Identification of a crystal of prescribed longitudinal speed of sound among crystals that contain caesium

Among 13 crystals that contain caesium, a crystal with a longitudinal speed of sound of 7.0 km/s (tolerance 0.2 km/s) is sought. Candidates are calculated one after the other with MACE-MPA-0 using MACE 0.3.16.

Each candidate is listed with its mean atomic mass, which is known beforehand.

| candidate | structure | mean atomic mass (u) |
|---|---|---|
| Cs2NaLaCl6 | P4/mmm | 64.0 |
| Cs2NbSbO6 | Fm-3m | 57.6 |
| CsGeI2Br | P4/mmm | 107.8 |
| CsPbBr2Cl | P4/mmm | 107.1 |
| CsBaBr3 | Pnma | 102.0 |
| Cs2K3AgTeO2 | P-4m2 | 72.3 |
| CsLuCdS3 | Cmcm | 86.1 |
| Cs3RbPb4Br12 | Pm | 113.6 |
| Cs2Y2S3O | Pm | 69.5 |
| CsNbO3 | cubic perovskite | 54.8 |
| CsKFe4As4 | Cmmm | 69.5 |
| CsNa2Bi | Heusler | 97.0 |
| CsGaCl3 | cubic perovskite | 61.8 |

For crystals that contain caesium, a lower longitudinal speed of sound has mostly been found together with a higher mean atomic mass in earlier results, and candidates are chosen on this basis.

The first candidate is Cs2NbSbO6, and its longitudinal speed of sound comes out as 6.3 km/s.

Since the result is too low, a lower mean atomic mass is required. The candidate CsNbO3 (54.8 u) gives 6.9 km/s.

The crystal looked for is thus identified, its result matching the target of 7.0 km/s.